The aim is to find which of 12 crystals of three elements has a mean nearest-neighbour distance of 1.68 Å, to within 0.03 Å. The mean nearest-neighbour distance is calculated for one candidate at a time with PET-MAD-S 1.6 in UPET. The mean atomic mass is already known for every candidate and is listed below.

| candidate | mean atomic mass (u) |
|---|---|
| WMo3N2 (Imm2) | 83.3 |
| B3PN2 (I-4m2) | 15.2 |
| Pb4Te3S (Pm-3m) | 155.5 |
| Na4BrF3 (Pm-3m) | 28.6 |
| In3AsP2 (C222) | 80.2 |
| Zn3Pt3Sn2 (Pmm2) | 127.3 |
| HfAgGe (I4/mmm) | 119.7 |
| Ta3W2C5 (R-3m) | 97.1 |
| Sc2CuAu (P4/mmm) | 87.6 |
| NbPtRu2 (Heusler) | 122.5 |
| Ag3ClF2 (I4/mmm) | 66.2 |
| Si6GeC (P3m1) | 31.6 |

Earlier results for crystals of three elements show that those with a higher mean atomic mass mostly have a larger mean nearest-neighbour distance, and this guides the choice of candidates.

The first candidate is Ta3W2C5, whose mean nearest-neighbour distance comes out at 2.19 Å. The result lies above the target. The next choice, Si6GeC, has a lower mean atomic mass of 31.6 u and gives 2.19 Å. This is too high, so a crystal with a lower mean atomic mass comes next: B3PN2, whose mean atomic mass is 15.2 u. It gives 1.67 Å. This is the crystal that was sought, and the search ends here.